# Finding the pressure that gives TaNbN2 (Pmm2) a set lattice parameter b

The task was to find the pressure that brought the lattice parameter b of TaNbN2 (Pmm2) to 2.960 Å, within 0.001 Å. Calculations were done with MACE-MPA-0 in MACE. The available runs covered 0, 1.5, 3 and 6 GPa and no other settings.

Starting at 3 GPa, we obtained 2.957 Å. The result so far was too low. It is known that pressure usually shortens the lattice parameters, so 0 GPa was chosen next and gave 2.965 Å.

From a straight line through the last two points, the target lay at about 1.9 GPa. The run at 1.5 GPa, the nearest setting, gave 2.961 Å. That result lay close enough to the target of 2.960 Å, so no further runs were made.